Among 9 crystals that contain antimony, I look for one with a bulk modulus of 63.12 GPa, within 1.00 GPa, calculating one candidate at a time with LDA in SIESTA 5.4.2. The table below lists the mean nearest-neighbour distance of each candidate from earlier calculations.

| candidate | structure | mean nearest-neighbour distance (Å) |
|---|---|---|
| BSbO4 | I4_1/amd | 1.576 |
| Al2BiSb | P4mm | 2.788 |
| InAlSb2 | R3m | 2.685 |
| BiSbTe3 | P2/m | 3.052 |
| CsNa2Sb | Heusler | 3.400 |
| Tl2BiSb | P4/mmm | 3.312 |
| SiPbBiSb | R3m | 2.718 |
| GaInSb2 | P-4m2 | 2.688 |
| Mg3Sb2 | P-3m1 | 2.861 |

For crystals that contain antimony, earlier results show the bulk modulus mostly falling as the mean nearest-neighbour distance rises. I use this to pick the next candidate. For GaInSb2, the first candidate, the bulk modulus comes out at 51.08 GPa. That is too low, so I take a crystal with a smaller mean nearest-neighbour distance next: InAlSb2, whose mean nearest-neighbour distance is 2.685 Å. It gives 52.11 GPa. Since the result lies below the target, I pick BSbO4, whose mean nearest-neighbour distance is smaller at 1.576 Å. It gives 224.42 GPa. The search stops here. Going by the results and the rule that guides the search, the crystal we want has a mean nearest-neighbour distance from 1.576 Å to 2.685 Å. No remaining candidate falls there, and the nearest value I find is 52.11 GPa, for InAlSb2.